Choosing the share of Pb replaced by Mg that gives PbS (rock salt) a target density

Using VASP and PBEsol, we search for the share of Pb replaced by Mg at which PbS (rock salt) reaches a density of 5.4 g/cm³ within 0.2 g/cm³. Calculations are available only at the following settings: 0, 25, 50, 75 and 100 %.

The first run, at 75 %, gives 4.2 g/cm³.

The value is too low, but one result does not show the direction. A second run at 50 % gives 5.5 g/cm³. This is within the tolerance, so the search ends.